Which of 9 crystals of two elements has a minimum direct gap of 2.608 eV, within 0.200 eV? The minimum direct gap is calculated for one candidate at a time, with GLLB-SC in GPAW. The crystal structures had been relaxed with PBEsol before these calculations. For all candidates, the mean atomic mass is known in advance. The values are as follows.

| candidate | structure | mean atomic mass (u) |
|---|---|---|
| In2O3 | Pbcn | 55.5 |
| BeS | wurtzite | 20.5 |
| TiO2 | C2/m | 26.6 |
| AgH | wurtzite | 54.4 |
| NaS | P-62m | 27.5 |
| Si7Ge5 | Cm | 46.6 |
| BP | zinc blende | 20.9 |
| CO2 | Ima2 | 14.7 |
| GeO2 | P4_12_12 | 34.9 |

Earlier results for crystals of two elements show that those with a higher mean atomic mass mostly have a smaller minimum direct gap. This trend guided the choice of candidates. NaS is calculated first. Its minimum direct gap comes out as 2.940 eV. The result is above the target. So the next candidate has a higher mean atomic mass: GeO2, at 34.9 u. It gives 6.301 eV. Contrary to the rule of thumb, GeO2 gives a result further from the target. The mean atomic mass does not account for everything. The search continues. Since the value lies above the target, we turn to a crystal with a higher mean atomic mass, namely AgH with 54.4 u, and obtain 2.927 eV. This is too high. A crystal with a higher mean atomic mass is next. This is In2O3, with a mean atomic mass of 55.5 u. It gives 2.636 eV. The crystal meets the condition. The search took four runs.